Locating the biaxial strain in the (001) plane at which Ti2Pd (I4/mmm) reaches a set basal-plane product of resistivity and mean free path

The aim is to find the biaxial strain in the (001) plane at which Ti2Pd (I4/mmm) has a basal-plane product of resistivity and mean free path of 10.486 ×10⁻¹⁶ Ω m², to within 0.020 ×10⁻¹⁶ Ω m². Calculations use PBEsol in GPAW 26.7.0. Calculations can be done at -1.5, -0.75, 0, +0.75 and +1.5 % only, which sets the resolution of the answer.

The search begins at 0 %, which gives 10.256 ×10⁻¹⁶ Ω m². The first value is too low, and one point gives no direction. The run at -0.75 % returns 10.345 ×10⁻¹⁶ Ω m².

The straight line through the last two results meets the target at roughly -1.94 %. Running at the nearest setting, -1.5 %, gives 10.477 ×10⁻¹⁶ Ω m². That meets the target of 10.486 ×10⁻¹⁶ Ω m² within the tolerance. The search ends after three runs.